To find the pressure that gives Sb2TeS2 (I4/mmm) a lattice parameter a of 4.466 Å (within 0.004 Å), I ran VASP with PBE at several settings. We can only run it at 0, 1, 2 and 3 GPa.

At 3 GPa, the result was 4.457 Å.

So far the value is too low. Since pressure usually shortens the lattice parameters, the next setting should be 2 GPa. It gives 4.478 Å.

2 GPa and 3 GPa are neighbours among the settings. The target of 4.466 Å lies between their results, but neither is within the tolerance. The closest is 3 GPa, with 4.457 Å. A straight line between the two reaches the target at about 2.6 GPa.